## The effective hole mass of PH2SeC8F3 (P-1) as a function of pressure

At which pressure does the effective hole mass of PH2SeC8F3 (P-1) reach 2.161 mₑ, within 0.080 mₑ? I answer this question with calculations using rVV10 in the unnamed code. The available data are limited to the settings 0, 1.5, 3 and 6 GPa.

The run at 0 GPa, with which I began, gives 2.321 mₑ.

I began at one end of the range of settings, and the result there was too high. All remaining candidates lie on the opposite side, so the second run uses 1.5 GPa. It gives 1.927 mₑ. The search ends without a setting that satisfies the tolerance. I find the target of 2.161 mₑ enclosed by the results of the neighbouring settings 0 GPa and 1.5 GPa, yet both miss it by too much. The closest result is 2.321 mₑ, for 0 GPa. Interpolating linearly between the two, I estimate that the target would be reached at about 0.6 GPa.